The aim was to find the strain along [001] under uniaxial stress at which the transverse strain of TaNbC2 (Cm) reached 0.25 %, within 0.03 %. Calculations with PBEsol in the unnamed plane-wave code were used. Runs were possible only at -1, -0.5, +0.5 and +1 %.

At +0.5 %, the first run gave −0.13 %. The value so far was too low. Since a crystal that is stretched in one direction usually shrinks across it, the next run used −1 %, which gave 0.26 %. That met the target of 0.25 % within the tolerance, which closed the search. An interpolation between the runs placed an exact value of 0.25 % at about −0.962 %.